To establish the share of Cd replaced by Zn at which the Young's modulus of Cd8TeSe3S4 (Pm) equaled 61.7 GPa to within 3.0 GPa, a series of PET-OMAD-S calculations was run in UPET 0.3.1. Only the settings 12.5, 50, 87.5 and 100 % were available for the calculations.

The starting point was 50 %, with a result of 56.6 GPa.

The result fell short of the target. Since one run could not indicate the direction, a further run followed at 87.5 %, which gave 69.8 GPa. No available setting met the target. The target of 61.7 GPa lay between the results for 50 % and 87.5 %, which are neighbouring settings, but neither result fell within the tolerance. The closest was 50 %, with 56.6 GPa. Linear interpolation between the two results placed the target at about 64 %.